In this part we want to find which of 14 films that contain tellurium has an electron affinity of 2.397 eV, within 0.070 eV. The electron affinity is calculated for one candidate at a time with HSE06@PBE in GPAW. Before these calculations, the crystal structures had been relaxed with PBEsol.

For each candidate, the band gap is known from previous calculations:

| candidate | crystal structure | film | band gap (eV) |
|---|---|---|---|
| GaInTe5(100) | I-4 | 11.9 Å | 1.7 |
| BaCaTe2(110) | – | 10 Å, Ca at the surface | 2.4 |
| Cd5Te2S3(110) | – | 10 Å, Te at the surface | 1.6 |
| GaAgTeSe(010) | Cc | 8.6 Å | 2.1 |
| Cd2TeSe(11-20) | R3m | 4.5 Å | 2.7 |
| Cd2TeS(110) | – | 9 Å, S at the surface | 1.7 |
| SnPb3Te2Se2(100) | C2/m | 14.4 Å | 0.6 |
| Zn5Te4Se(100) | I-4 | 18.9 Å | 2.0 |
| K4TeSe(11-20) | R-3m | 5.6 Å | 2.5 |
| NaSbTeSe(11-20) | R3m | 8.4 Å | 1.5 |
| Y2TeO6(10-11) | R-3 | 4.9 Å | 4.7 |
| Na2Te(110) | antifluorite | 10.2 Å | 2.9 |
| Zn2HgTe2Se(100) | Imm2 | 6.4 Å | 2.0 |
| Ge3TeSeS(010) | Cm | 4.0 Å | 1.4 |

Previous results for films that contain tellurium suggest that the band gap and the electron affinity tend to move in opposite directions: a larger band gap mostly means a smaller electron affinity. We let this guide our choice. We started with Zn5Te4Se(100), which gives 3.732 eV. This is higher than we want, so we went to Cd2TeSe(11-20), whose band gap of 2.7 eV is larger. We get 3.320 eV. From a straight line through the last two results, the target lies at a band gap of about 4.3 eV. The nearest candidate left is Y2TeO6(10-11), with 4.7 eV, giving 2.436 eV. That is close enough, so this is the one.